# The thickness of a film with (100) faces at which K2S3 (Cmc2_1) reaches a desired electron affinity

This search asks which thickness of a film with (100) faces gives K2S3 (Cmc2_1) an electron affinity of 3.00 eV, to within 0.03 eV. Each step is a PBEsol calculation in VASP. Only the settings 3.6, 7.1, 10.7 and 14.3 Å are available for calculation.

We start at 10.7 Å and obtain 3.33 eV. That is too high, and one run does not show which way to go, so we try 14.3 Å. It gives 3.40 eV. Wrong direction. We switch to the other side with 7.1 Å and obtain 2.99 eV. That is within the tolerance, so the search stops here.

Here are all the runs, in the order they were made.

| thickness (Å) | electron affinity (eV) |
|---|---|
| 10.7 | 3.33 |
| 14.3 | 3.40 |
| 7.1 | 2.99 |